Finding the pressure at which CdCu2SiTe4 (I-42m) reaches a chosen maximum zone-centre phonon frequency without LO shift

The task in this exercise is to find the pressure that brings the maximum zone-centre phonon frequency without LO shift of CdCu2SiTe4 (I-42m) to 351.0 cm⁻¹, to within 3.0 cm⁻¹, using PBEsol as implemented in VASP 6.6.1. Calculations are available only at the following settings: 0, 2, 4 and 8 GPa.

The first run, at 2 GPa, gives 365.8 cm⁻¹. One run cannot show whether to increase or decrease the setting, and the value is too high. At 8 GPa we obtain 403.9 cm⁻¹. Next, a straight line through the two latest points suggests about -0.3 GPa. The nearest available choice, 0 GPa, yields 350.3 cm⁻¹. This is within the tolerance, so the search ends.